The lattice parameter a of InAs (wurtzite) as a function of pressure

Using PET-MAD-S 1.6 in UPET, we looked for the pressure at which the lattice parameter a of InAs (wurtzite) comes to 4.277 Å, allowing a deviation of 0.004 Å. Calculations are available only at 0, 1, 2 and 3 GPa, so the answer is limited to these settings.

A first calculation at 0 GPa yields 4.304 Å. So far the result is too high. Because pressure usually shortens the lattice parameters, the search continued with 2 GPa and obtained 4.255 Å.

From a straight line through the two latest points, the target should lie at about 1.1 GPa. The closest setting, 1 GPa, gives 4.278 Å. With 4.278 Å at 1 GPa, the target of 4.277 Å is met, and the search ends after three runs.